Target: a change in volume per atom of -1.4 % for Li2TaNbO6 (R-3), within 0.2 %. Variable: pressure. Method: SevenNet-0 in SevenNet. Runs can be made only at 2, 4, 6 and 8 GPa. Settings in between cannot be run.

The first run is at 8 GPa. It gives -5.3 %. The first run used a setting at one end of the range. Its result was too low. Only settings on one side remain. The next run uses 6 GPa and gives -4.1 %.

The last two runs define a straight line. It hits the target near 1.5 GPa. The run at 2 GPa, the nearest setting, gives -1.5 %. The run at 2 GPa gives -1.5 %. This meets the target of -1.4 %. The search took three runs.

The following table gives each run in the order it was made.

| pressure (GPa) | change in volume (%) |
|---|---|
| 8 | -5.3 |
| 6 | -4.1 |
| 2 | -1.5 |